Goal: a volume per atom of 12.18 Å³ for MgZnO2 (P-4m2), within 0.01 Å³, set by biaxial strain in the (001) plane. All runs are MACE-MPA-0 calculations in MACE 0.3.16. The available settings are limited to -1.2, 0, +1.2 and +2.4 %. No other values can be run.

At +1.2 %, the result is 12.30 Å³. The value is too high. Since stretching a crystal usually gives it more volume, the next run uses 0 %, which gives 12.26 Å³. The trend is correct but the target is not reached. At -1.2 %: 12.18 Å³. The target is met within the tolerance, which ends the search.